To find the biaxial strain in the (0001) plane at which LiInTe2 (P3m1) has a maximum zone-centre phonon frequency without LO shift of 350 cm⁻¹ within 2 cm⁻¹, runs at several settings are calculated with PBEsol in ABINIT. Calculations are available only at 0, +0.75, +1.5 and +2.25 %.

At +0.75 %, the first calculation gives 364 cm⁻¹. That is too high. To find out which way the value moves, a second run is made at 0 %, and it gives 373 cm⁻¹. A straight line through the last two runs reaches the target at about +1.92 %. The nearest available setting is +2.25 %, which gives 347 cm⁻¹. The results at +0.75 % and +2.25 % bracket the target. The next setting, +1.5 %, lies between them and gives 355 cm⁻¹. No available setting meets the target of 350 cm⁻¹. Its value lies between the results for the neighbouring settings +1.5 % and +2.25 %, but both miss the tolerance. The nearest is +2.25 %, at 347 cm⁻¹, and a linear interpolation places the target at about +1.97 %.

Each of the runs described so far appears in the table below, in the order in which it was carried out.

\begin{tabular}{lr}
\hline
strain (\%) & max. phonon at Γ, no LO shift (cm⁻¹) \\
\hline
0.75 & 364 \\
0 & 373 \\
2.25 & 347 \\
1.5 & 355 \\
\hline
\end{tabular}